RbKBa6 (P-6m2): density against share of Ba replaced by Sr

At which share of Ba replaced by Sr does the density of RbKBa6 (P-6m2) reach 2.511 g/cm³, within 0.030 g/cm³? Calculations with r2SCAN in the unnamed code answer this. We can run at 0, 16.7, 50, 83.3 and 100 %. No other settings are possible.

The search begins with a run at 83.3 %, which gives 2.293 g/cm³. This lies below the target. A second run at 16.7 % should show which way to go. It yields 2.695 g/cm³. The last two runs, joined by a straight line, hit the target near 47 %. The closest available setting is 50 %, which gives 2.503 g/cm³. The result lies within the tolerance. No further runs are needed.